The aim is to find the biaxial strain in the (001) plane at which Zr2HfN3 (Cmcm) has a density of 10.057 g/cm³, to within 0.020 g/cm³. The runs use PET-OMAD-S in UPET. The settings available for the runs are -3, -2, -1 and 0 %, and no others.

We start at 0 % and get 9.584 g/cm³. The current value is too low. From physics, stretching a crystal usually lowers its density. That points us to −2 %, and the run gives 9.901 g/cm³. A straight line through the last two runs reaches the target at about −3.0 %. The nearest available setting is −3 %, which gives 10.070 g/cm³. The value lies within the tolerance of the target, so no further runs are needed.